So, for Ge3SnBr8 (P-6m2): which biaxial strain in the (0001) plane brings its density to 4.23 g/cm³, to within 0.02 g/cm³? We'll work it out with rev-vdW-DF2, using Quantum ESPRESSO. The runs are limited to -4.5, -3, -1.5 and 0 %, with nothing in between.

We start at 0 % and get 4.11 g/cm³.

So far the result is too low. The physics helps here: stretching a crystal usually lowers its density. Following that, we pick −1.5 %, which comes out at 4.23 g/cm³. This result meets the target within the tolerance, and with two runs made, we're finished.